At which biaxial strain in the (0001) plane does the in-plane stress of Mg (hcp) reach -1.855 GPa, within 0.200 GPa? This is answered here by calculations with PBE in VASP. For reference, the available settings are -3, -1.5, +1.5 and +3 %, and no others.

The search starts at +1.5 %, with a result of 1.192 GPa. The value so far is too high. Since more stretching needs more tensile stress, the next run moves to -1.5 %, which gives -0.448 GPa. From the last two runs, a linear estimate gives roughly -4.1 %. The next run is at -3 %, the nearest available setting, with a result of -1.764 GPa. This lies within the tolerance, so the search ends after three runs.